I look among 9 crystals of space group Immm that contain silicon for one with a density of states near the Fermi level of 0.46 states/eV per atom, within 0.01 states/eV per atom. Each candidate is calculated separately with PBE in the unnamed plane-wave code. Before starting, I list the volume per atom of the candidates, which earlier calculations have already provided.

\begin{tabular}{lr}
\hline
candidate & volume per atom (Å³) \\
\hline
CoNi2Si6 & 13.09 \\
Co2PtSi6 & 13.94 \\
Co2NiSi6 & 12.93 \\
Ni2RuSi6 & 13.94 \\
Ba3Al2Si2 & 31.50 \\
Co2RuSi6 & 13.59 \\
Y2AlSi2 & 20.43 \\
Ti2NiSi6 & 15.43 \\
NiRu2Si6 & 14.37 \\
\hline
\end{tabular}

Among crystals of space group Immm that contain silicon, earlier results show that a larger volume per atom mostly comes with a higher density of states near the Fermi level. So I use the volume per atom to decide which candidate to try. Starting with CoNi2Si6, I find 0.16 states/eV per atom. This is too low, so I take a crystal with a larger volume per atom next: Y2AlSi2, whose volume per atom is 20.43 Å³. It gives 0.48 states/eV per atom. This is too high, so I take a crystal with a smaller volume per atom next: Ti2NiSi6, whose volume per atom is 15.43 Å³. It gives 0.59 states/eV per atom. This does not follow the rule of thumb: the result for Ti2NiSi6 is further from the target. So volume per atom is not everything, and the search goes on. Since the value is too high, I move to Co2RuSi6, whose volume per atom is smaller at 13.59 Å³. The result is 0.46 states/eV per atom. So this crystal is the one I wanted, and I stop here.